# Screening crystals that contain potassium for a target minimum direct gap

The question is which of 13 crystals that contain potassium reaches a minimum direct gap of 1.45 eV, with a tolerance of 0.20 eV. Candidates are calculated individually with LDA in VASP.

The volume per atom of each candidate is known from earlier calculations and is listed below.

```
candidate,structure,volume per atom (Å³)
K4BrCl3,Pmmm,25.18
KLaTi2O6,P4/mmm,11.49
KHf2BiO6,Fm-3m,13.32
KZnF3,cubic perovskite,12.62
K2Ge2Se5,C2/c,26.72
KTi2AlO6,Amm2,15.44
KPbIBrCl,Pmmm,39.39
K2PtS2,Immm,22.56
KNbO3,R3m,12.76
K3Sb,P6_3/mmc,39.25
KScO2,R-3m,13.01
K2SiF6,Fm-3m,13.11
K2Te,P6_3/mmc,34.17
```

The candidates are crystals that contain potassium. For such crystals that contain potassium, earlier results link a larger volume per atom with a smaller minimum direct gap in most cases. The choice relies on this link.

The first calculation, for K4BrCl3, yields a minimum direct gap of 4.44 eV. The value exceeds the target, so the search moves to a larger volume per atom. KPbIBrCl, at 39.39 Å³, gives 0.93 eV. Fitting a straight line to the last two points gives a target volume per atom near 37.28 Å³. K3Sb, with 39.25 Å³, is the nearest candidate left and gives 0.49 eV. Against the trend, K3Sb moves the result away from the target. The search continues, with volume per atom treated as a guide rather than a rule. To bring the value up, K2Te is calculated next, with a smaller volume per atom of 34.17 Å³. It yields 1.49 eV. With this result the target of 1.45 eV is met, and the search stops after four runs.